Sought: one of 12 crystals with the spinel structure with a formation energy of -1.8267 eV/atom, within 0.0900 eV/atom. Candidates are calculated one at a time with SevenNet-l3i5 in SevenNet 0.13.0. The volume per atom of each candidate, known from earlier calculations, is listed below.

| candidate | volume per atom (Å³) |
|---|---|
| Mn2NiSe4 | 19.0 |
| FeNi2S4 | 14.7 |
| Mg2SnO4 | 11.6 |
| Mn2NiS4 | 16.1 |
| Mn2CdS4 | 20.3 |
| Mg2SiO4 | 9.7 |
| LiCu2F4 | 11.8 |
| Sc2ZnO4 | 12.2 |
| Ga2CdO4 | 11.9 |
| Mg2PbO4 | 12.5 |
| Mg2GeO4 | 10.4 |
| Mn2ZnS4 | 16.8 |

Earlier results for crystals with the spinel structure show that a larger volume per atom mostly goes with a higher formation energy. This guides the choice of candidates.

The first candidate is Mn2CdS4, with a formation energy of -0.5686 eV/atom. The value lies above the target, so Mn2NiS4 is chosen for its smaller volume per atom, 16.1 Å³. It yields -0.5918 eV/atom. Too high. Next is a crystal with a smaller volume per atom: Mg2SnO4, at 11.6 Å³. It gives -2.2367 eV/atom. Drawing a straight line through the two most recent results points to a volume per atom of roughly 12.7 Å³. Among the candidates left, Mg2PbO4 lies closest, at 12.5 Å³, and its calculation returned -1.8942 eV/atom. That is close enough to the target, and this crystal is the one looked for.